The question is which of 12 films that contain zinc has a band gap of 2.087 eV, within 0.100 eV. Candidates were calculated one after another with PBEsol using Quantum ESPRESSO 7.5. The following table gives the mean nearest-neighbour distance of the candidates, taken from earlier calculations.

```
candidate          crystal structure                     film  mean nearest-neighbour distance (Å)
CaZnAg(001)                     C2/m                    5.3 Å                                2.694
ZnSnO3(0001)                     R-3                    9.4 Å                                1.975
ZnIn4P4S(11-20)                  R3m                    4.1 Å                                2.410
ZnCu(110)                  CsCl type                   12.4 Å                                2.511
BaZnF4(110)                   Cmc2_1                    8.0 Å                                2.075
ZnCdTe2(11-20)                     –   9 Å, Te at the surface                                2.647
ZnSnSb2(001)                   P-4m2                    9.4 Å                                2.846
ZnO(001)                   rock salt                   10.7 Å                                2.122
ScZnInO4(11-20)                  R3m                    3.4 Å                                1.956
LiZnPS4(100)                     I-4                   14.3 Å                                2.128
Mg3Zn2CdO6(10-10)                  –  10 Å, Cd at the surface                                2.062
Zn4CdSe5(100)                  I-4m2                    4.0 Å                                2.386
```

For films that contain zinc, earlier results indicate that the band gap is mostly smaller where the mean nearest-neighbour distance is larger. This was taken into account when the candidates were chosen.

A value of 2.386 eV was obtained for the first candidate, ScZnInO4(11-20). This result is too high, so a candidate with a larger mean nearest-neighbour distance was taken next: Mg3Zn2CdO6(10-10), with a mean nearest-neighbour distance of 2.062 Å. It gave 0.000 eV. By a linear estimate from the two latest results, the target corresponds to a mean nearest-neighbour distance of about 1.969 Å. The closest remaining candidate, ZnSnO3(0001) at 1.975 Å, yielded 2.106 eV. The result matches the target of 2.087 eV, and the search among the crystals was ended.